We have 13 crystals of space group I-4m2. We look for one with an effective hole mass of 1.00 mₑ, within 0.10 mₑ. Each candidate is calculated separately with r2SCAN, using GPAW.

From earlier calculations, each candidate has a known minimum direct gap. The table gives them.

```json
[
  {"candidate": "Al2InSbAs2", "minimum direct gap (eV)": 1.14},
  {"candidate": "Zn3SeS2", "minimum direct gap (eV)": 2.36},
  {"candidate": "AlIn2As2P", "minimum direct gap (eV)": 1.11},
  {"candidate": "AlIn2SbP2", "minimum direct gap (eV)": 0.83},
  {"candidate": "CaMgNF", "minimum direct gap (eV)": 1.56},
  {"candidate": "AlIn2SbAs2", "minimum direct gap (eV)": 0.48},
  {"candidate": "NbSi2BiO8", "minimum direct gap (eV)": 1.14},
  {"candidate": "ZrHf2SiO8", "minimum direct gap (eV)": 4.79},
  {"candidate": "Al2GaSbAs2", "minimum direct gap (eV)": 1.42},
  {"candidate": "KGaF4", "minimum direct gap (eV)": 6.16},
  {"candidate": "Al2GaAs2P", "minimum direct gap (eV)": 1.84},
  {"candidate": "NbAlO4", "minimum direct gap (eV)": 2.26},
  {"candidate": "HfBN2Cl", "minimum direct gap (eV)": 3.60}
]
```

To choose, we look at earlier results for crystals of space group I-4m2. There, a larger effective hole mass mostly goes with a larger minimum direct gap.

1. The first candidate is NbSi2BiO8. Its effective hole mass comes out as 0.58 mₑ.
2. This is too low. So we pick a crystal with a larger minimum direct gap: Al2GaAs2P, with 1.84 eV. It gives 0.25 mₑ.
3. For Al2GaAs2P the value moved the wrong way. The rule of thumb fails here. The minimum direct gap alone does not decide the result. We continue. We are too low. A crystal with a larger minimum direct gap should help. Zn3SeS2 has 2.36 eV and gives 0.38 mₑ.
4. Draw a straight line through the last two points. It meets the target near a minimum direct gap of 4.84 eV. The closest remaining candidate is ZrHf2SiO8 (4.79 eV). The result is 2.72 mₑ.
5. The last two results define a straight line. On it, the target falls at a minimum direct gap of about 3.00 eV. HfBN2Cl comes closest, with 3.60 eV, and gives 1.03 mₑ.

This matches the target of 1.00 mₑ, so this crystal is the answer.